## The density of W2MoSi6 (C222) as a function of biaxial strain in the (001) plane

Calculations with MACE-MPA-0 in MACE 0.3.16 were used to determine the biaxial strain in the (001) plane for which W2MoSi6 (C222) reaches a density of 8.697 g/cm³, within 0.010 g/cm³. The available runs are restricted to -0.75, 0, +0.75 and +1.5 %, and intermediate settings were not computed.

The search began at −0.75 %, where the value is 8.776 g/cm³.

So far the result is too high. Because stretching a crystal usually lowers its density, the search continued with +0.75 % and obtained 8.617 g/cm³.

The last two runs, joined by a straight line, suggest roughly 0.00 %, and the nearest setting we could use, 0 %, yields 8.697 g/cm³.

This lies within the tolerance around the target of 8.697 g/cm³, so the search ends after three runs.